Selecting from crystals of space group P4/mmm by volume per atom

Which of 13 crystals of space group P4/mmm has a volume per atom of 11.952 Å³, within 0.500 Å³? The volume per atom is calculated with PET-OMat-S in UPET, one candidate at a time.

The table below gives the mean atomic mass of each candidate, known in advance.

```
candidate  mean atomic mass (u)
RbKSn2I6                  112.3
TiWN2                      64.9
LiNiO2                     24.4
Sr2NbSbO6                  48.6
Sr2VCrO6                   37.4
YAlN2                      36.0
HfTiPd6                   108.1
K2TiWO6                    40.6
MgSnS2                     51.8
NiCu2Pt                    95.2
Al2CuRu                    54.6
AlCuMo2                    70.6
TiW                       115.9
```

Earlier results for crystals of space group P4/mmm show that those with a higher mean atomic mass mostly have a larger volume per atom. This guides the choice of the next candidate. The first calculation, for LiNiO2, gives 8.496 Å³. Since the value is too low, YAlN2 is chosen next for its higher mean atomic mass, 36.0 u. It gives 12.218 Å³. The result meets the target value 11.952 Å³. This crystal is the one sought, found after two runs.